**Density of states near the Fermi level of Zr2ZnAl2Ni (C2/m) and the biaxial strain in the (001) plane required for a given value**

Which biaxial strain in the (001) plane gives Zr2ZnAl2Ni (C2/m) a density of states near the Fermi level of 0.637 states/eV per atom, to a tolerance of 0.005 states/eV per atom? Runs with PBEsol in VASP settle the question. Results can be obtained at -3, -2, -1 and 0 % and at no other setting.

A first run at 0 % gives 0.735 states/eV per atom. At the extreme setting used first, the value was too high. This leaves only the settings on one side to be tried. The run at −1 % gives 0.706 states/eV per atom. From the last two runs, a linear estimate puts the target at about −3.4 %. At −3 %, the nearest setting to this, the result is 0.638 states/eV per atom. That result lies within the tolerance, and the search is complete.